The biaxial strain in the (001) plane that brings MnNi3 (Cu3Au type) to the wanted volume per atom

The task is to find the biaxial strain in the (001) plane at which MnNi3 (Cu3Au type) has a volume per atom of 11.083 Å³, within 0.010 Å³. I use SevenNet-l3i5 calculations in SevenNet for it. Keep in mind that the setup allows -2.25, -1.5, -0.75 and 0 % and nothing else.

Starting at 0 %, I get a value of 11.289 Å³. At this point the result is too high, and stretching a crystal usually gives it more volume. That points to −0.75 %, and the run there gives 11.227 Å³.

Going by a straight line through the last two points, the target lies at about −2.49 %. So I take −2.25 %, the nearest setting, which gives 11.086 Å³. That meets the target: at −2.25 % the value is 11.086 Å³, after three runs in all.